To find the strain along [0001] under uniaxial stress at which the volume per atom of Zn3Cd2Se2S3 (R3m) comes to 23.42 Å³, give or take 0.03 Å³, I did a series of r2SCAN runs in VASP. The only settings available for runs are -3, -1.5, 0, +1.5 and +3 %.

I started at 0 %, which gives 23.12 Å³. The result so far is too low. Since stretching a crystal usually gives it more volume, I moved to +1.5 %, which gives 23.27 Å³. A straight line through the last two runs reaches the target at about +3.0 %. The nearest setting available is +3 %, which gives 23.42 Å³. This lies within the tolerance, which ends the search after three runs.